For Na2Nb3S6 (R32), the strain along [0001] under uniaxial stress that gives a mean nearest-neighbour distance of 2.549 Å, within 0.001 Å, is sought with PET-MAD-S 1.6 calculations in UPET. The search is limited to runs at -1, 0, +1 and +2 %.

At +1 %, the result is 2.560 Å. So far the result is too high, and stretching a crystal usually moves its atoms apart. The search therefore moves to 0 %: 2.555 Å. A linear estimate from the last two runs puts the target near −1.2 %. The closest setting, −1 %, yields 2.549 Å. That meets the target of 2.549 Å within tolerance. The search stops here, after three runs.

All runs, in the order made:

| strain (%) | mean nearest-neighbour distance (Å) |
|---|---|
| 1 | 2.560 |
| 0 | 2.555 |
| −1 | 2.549 |